This section determines the biaxial strain in the (001) plane for which Ta6SiGe (Pm-3) has an in-plane stress of -4.135 GPa, with a tolerance of 0.900 GPa. The calculations were done with MACE at the MACE-MPA-0 level. Calculations are available only at the following settings: -2, -1, +1 and +2 %.

The first run, at +1 %, gives 3.832 GPa. The last value is too high. Because more stretching needs more tensile stress, the search moves to -1 %. The result there is -4.758 GPa. This is within the tolerance, and the search ends.